### Finding a crystal with a wanted formation energy among crystals of three elements

Using PBEsol in Quantum ESPRESSO, we calculate the formation energy of 15 crystals of three elements one at a time until we find one at -1.8497 eV/atom, within 0.0700 eV/atom.

The mean atomic mass is already known for each candidate and is listed in the table below.

```
candidate,structure,mean atomic mass (u)
Ru3W3P2,Pm,115
In4AsP3,Cm,78
Zn6CdO7,Imm2,44
Al3Ga4N7,R3m,33
Nb3CN,R3m,61
VCoO4,Cmmm,29
Sc5AlN6,P-6m2,28
CuSn4As3,P-6m2,95
TaWO3,Cm,83
MnNi2Si,Heusler,50
GeSnS2,P4/mmm,64
CrRh2O4,spinel,46
Ga2TeSe2,P1,85
Al4Cu3Pt,P4/mmm,62
NaSnO3,P4mm,38
```

Earlier results for crystals of three elements show that those with a higher mean atomic mass mostly have a higher formation energy. We use this to guide the choice of candidates. A first run for CuSn4As3 yields 0.1280 eV/atom. The target lies lower, so we went to a crystal with a lower mean atomic mass: VCoO4, at 29 u, which gives -1.8119 eV/atom. This crystal is the one we were looking for, so the search stops here.